Finding the biaxial strain in the (110) plane at which SrWO4 (I4_1/a) reaches a target volume per atom

Which biaxial strain in the (110) plane gives SrWO4 (I4_1/a) a volume per atom of 14.194 Å³, within 0.030 Å³? Runs with PBEsol in Quantum ESPRESSO are carried out until this is settled. Each run must use one of the following settings: -3.6, -2.4, -1.2 and 0 %.

Starting at 0 %, the value comes out as 14.393 Å³. The value obtained so far is too high. Since stretching a crystal usually gives it more volume, the next run uses −2.4 %, which gives 13.989 Å³. A straight line through the last two runs reaches the target at about −1.2 %. The nearest available setting is −1.2 %, which gives 14.193 Å³. This agrees with the target of 14.194 Å³ within the tolerance, which concludes the search after three runs.